**Finding a crystal with a set product of resistivity and mean free path among crystals with the fluorite structure**

Out of 11 crystals with the fluorite structure, we want the one with a product of resistivity and mean free path of 6.727 ×10⁻¹⁶ Ω m² within 0.300 ×10⁻¹⁶ Ω m². The product of resistivity and mean free path comes from PBEsol calculations in VASP 6.6.1, done candidate by candidate. For each candidate, the volume per atom is known from earlier calculations and is given in the following table.

| candidate | volume per atom (Å³) |
|---|---|
| PtSn2 | 22.4 |
| ZrCl2 | 20.1 |
| NiPt2 | 15.2 |
| ScBr2 | 24.7 |
| ScI2 | 31.5 |
| TiH2 | 7.0 |
| CoCu2 | 13.3 |
| CoW2 | 15.4 |
| ScCl2 | 20.5 |
| AuGe2 | 19.9 |
| LuH2 | 10.2 |

To pick candidates we lean on earlier results for crystals with the fluorite structure: those with a larger volume per atom mostly have a larger product of resistivity and mean free path.

We begin with ScI2 and obtain 16.071 ×10⁻¹⁶ Ω m².

The result is above the target. We move to a smaller volume per atom and pick CoCu2 (13.3 Å³), which gives 6.702 ×10⁻¹⁶ Ω m².

This is close enough: CoCu2 gives 6.702 ×10⁻¹⁶ Ω m².